Which pressure brings the lattice parameter c of Si4GeSnC4 (P3m1) to 15.6012 Å, within 0.0300 Å, can be answered with r2SCAN+rVV10 calculations in VASP, and that is what was done here. Only 0, 2, 4 and 6 GPa are available as settings for the runs.

Starting at 0 GPa, the calculation yields 16.1616 Å. At this point the result is too high. We know that pressure usually shortens the lattice parameters, so the search moves to 4 GPa, and that run gives 15.7052 Å.

The direction was right, but the step was too small. Going further, to 6 GPa, yields 15.6198 Å. That meets the target within the tolerance, so we can stop here.